Picking one of the crystals of space group P-42m by its estimated Vickers hardness

The task is to pick out, from 10 crystals of space group P-42m, a crystal whose estimated Vickers hardness is 4.16 GPa within 0.30 GPa. Each candidate is calculated in turn with PET-OMAD-S, using UPET. The table below lists the bulk modulus for each candidate, taken from earlier calculations.

```
candidate   bulk modulus (GPa)
Al2GaInSb4                  49
Ga4AsPN2                   110
Al4AsPN2                   116
AlGaIn2Sb4                  44
B4AsPN2                    211
Si5GeC2                    127
In4SbAs2P                   52
In4AsPN2                    84
Si14GeC                     96
Al6GaBSb8                   55
```

In earlier results for crystals of space group P-42m, the ones with a higher bulk modulus were mostly also the ones with a higher estimated Vickers hardness, and that guided the order of the search.

The first candidate was Si14GeC, with an estimated Vickers hardness of 8.45 GPa. The result lies above the target. The next candidate was Al6GaBSb8, with a lower bulk modulus of 55 GPa, and it gave 4.40 GPa. That matches the target of 4.16 GPa within the tolerance, so this is the crystal I was looking for. It took two runs to find it.